Matching a required maximum zone-centre phonon frequency without LO shift within crystals that contain indium

The task is to find, among 9 crystals that contain indium, one whose maximum zone-centre phonon frequency without LO shift equals 368.80 cm⁻¹ within 20.00 cm⁻¹. Each candidate is calculated in turn with VASP 6.6.1 at the PBEsol level.

The bulk modulus of each candidate is known from earlier calculations and is listed in the following table.

```
candidate    structure  bulk modulus (GPa)
AlIn2N3          I-4m2               155.1
GaIn3Sb4          Pmm2                44.5
Al2GaIn2As5         Cm                64.5
AlGaIn2O6           Cm               125.5
CuInS2            P3m1                85.1
In4Sb3As         P-4m2                45.5
MgIn2O4         spinel               141.8
GaIn2As2P           Cm                63.4
InTe            I4/mcm                26.2
```

Earlier results for crystals that contain indium show that a higher bulk modulus mostly goes with a higher maximum zone-centre phonon frequency without LO shift. This is used to guide the choice of candidates.

1. For In4Sb3As, the first candidate, a maximum zone-centre phonon frequency without LO shift of 195.40 cm⁻¹ is calculated.
2. The value falls short of the target. Next, CuInS2 is chosen for its higher bulk modulus (85.1 GPa), and 356.28 cm⁻¹ is obtained.

The target is reached with CuInS2, for which 356.28 cm⁻¹ is obtained, after two runs in total.